Here we search for the biaxial strain in the (010) plane that brings the density of Ge4Sn3Te7 (C2/m) to 5.991 g/cm³ within 0.030 g/cm³, using PET-MAD-S 1.6 in UPET. Only -3, -1.5, 0, +1.5 and +3 % can be chosen as settings for a run.

We start at +1.5 % and obtain 6.129 g/cm³. The value so far is too high. Since stretching a crystal usually lowers its density, the next run uses +3 %, which gives 5.998 g/cm³. That is within the tolerance, and the search ends here.